Task: find the pressure at which Zr2HfO6 (I4/mmm) has a density of 8.013 g/cm³ (tolerance 0.020 g/cm³). Method: PBEsol, in VASP 6.6.1. Given: calculations can be carried out at 0, 3, 6 and 12 GPa and at no intermediate or further setting.

Starting at 3 GPa: 7.937 g/cm³. The value so far is too low. Since pressure raises the density, the next setting is 12 GPa, on the side this indicates. It gives 8.187 g/cm³.

Estimate (straight line, last two runs): 5.7 GPa. Available setting closest to it: 6 GPa, with 8.023 g/cm³. The target is 8.013 g/cm³, and this result is within the tolerance. Total: three runs.